Goal: a density of 4.976 g/cm³ for BaSe (rock salt), within 0.008 g/cm³, by varying the biaxial strain in the (001) plane. All runs use r2SCAN+D4 in VASP 6.6.1. Calculations can be run at -1, -0.5, 0, +0.5 and +1 % and at no other settings.

A first run at 0 % yields 4.938 g/cm³. It is known that stretching a crystal usually lowers its density. As the value so far is too low, -0.5 % is chosen next and yields 4.981 g/cm³. That is close enough to 4.976 g/cm³, and no further runs are made. An exact value of 4.976 g/cm³ would lie at about -0.442 %, by interpolation.